At which uniaxial strain along z does the volume per atom of Ba (bcc) reach 64.6 Å³, within 0.1 Å³? Calculations with PBE in the unnamed plane-wave code answer this. We are restricted to runs at -3, -2.5, -2, -1.5, -1, -0.5, 0, +0.5, +1, +1.5, +2, +2.5 and +3 %.

A first run is made at +1.5 %, and it gives 64.4 Å³.

It is known that stretching a crystal usually gives it more volume. Since the value so far is too low, this points the search toward +2.5 %, and that setting gives 65.0 Å³.

A linear estimate based on the last two runs gives about +1.83 %. Running at the nearest setting, +2 %, yields 64.7 Å³.

The search is therefore complete after three runs, with the result within the tolerance.

To close, the runs are gathered in one table, kept in the order in which they were made.

| strain (%) | volume per atom (Å³) |
|---|---|
| 1.5 | 64.4 |
| 2.5 | 65.0 |
| 2 | 64.7 |